We want the biaxial strain in the (0001) plane at which Ti4AlN3 (P6_3/mmc) has a mean nearest-neighbour distance of 2.152 Å, to within 0.001 Å, and we find it with PBEsol calculations in VASP 6.6.1. The choice is limited to the settings that can actually be calculated, namely -1.6, -0.8, 0, +0.8 and +1.6 %.

At 0 %, the first calculation comes out at 2.165 Å. Physics gives a clear hint here, since stretching a crystal usually moves its atoms apart. As the value so far is too high, the next step is -1.6 %, which yields 2.152 Å. That is close enough, and the search ends.